**Selecting one of the crystals that contain titanium by density**

This section searches 12 crystals that contain titanium for one with a density of 4.92 g/cm³ within 0.20 g/cm³. Each candidate's density is calculated in turn with RPBE, using VASP.

For each candidate, the mean atomic mass is available in advance, as follows.

\begin{tabular}{lrr}
\hline
candidate & structure & mean atomic mass (u) \\
\hline
Ti2NbW3N6 & P3m1 & 68.68 \\
BaTiAl2O6 & I-42m & 33.52 \\
TiSi2 & Immm & 34.68 \\
TiB2 & P6/mmm & 23.16 \\
TiH2 & I4/mmm & 16.63 \\
Ti2N2O & Cmc2\_1 & 27.95 \\
TiPdRuSi6 & P3m1 & 47.10 \\
TiAl2PbO6 & I-42m & 40.50 \\
Hf3Ti3Al2Ni & Amm2 & 87.97 \\
SrTiAl2O6 & I-42m & 28.54 \\
TiRu & CsCl type & 74.47 \\
BaTiO3 & cubic perovskite & 46.64 \\
\hline
\end{tabular}

Previous results show a tendency, within crystals that contain titanium, for a higher mean atomic mass to go with a higher density. This informs the order in which candidates are examined.

First to be calculated is BaTiO3, with a density of 5.80 g/cm³.

This is too high, so a crystal with a lower mean atomic mass comes next: TiAl2PbO6, whose mean atomic mass is 40.50 u. It gives 6.27 g/cm³.

With TiAl2PbO6 the value drifted away from the target instead of approaching it. This indicates that the mean atomic mass is not the whole story, and the search continues. With the value above the target, a candidate with a lower mean atomic mass is needed, and SrTiAl2O6 (28.54 u) gives 4.51 g/cm³.

Drawing a straight line through the two latest results gives a mean atomic mass of about 31.33 u. BaTiAl2O6, with 33.52 u, is the nearest of those remaining and gives 4.90 g/cm³.

With this the search is complete after four runs: this is the crystal required.